The aim is to find the pressure at which the band gap of AlB2N3 (Fmm2) reaches 2.416 eV, within 0.020 eV. This is determined by calculations with LDA in the unnamed plane-wave code. Runs can be carried out at 0, 1, 2 and 3 GPa only.

An initial calculation at 3 GPa yields 2.135 eV. At the extreme setting used first, the computed value is too low. The remaining settings lie on a single side, and 2 GPa is taken next. It gives 2.262 eV. On a linear estimate from the last two runs, the target lies near 0.8 GPa. The closest setting available is 1 GPa, and the result there is 2.403 eV. The result matches the target within the tolerance, and the workflow stops after three runs.

A complete record of the runs described above, in the order of execution, is given below.

| pressure (GPa) | band gap (eV) |
|---|---|
| 3 | 2.135 |
| 2 | 2.262 |
| 1 | 2.403 |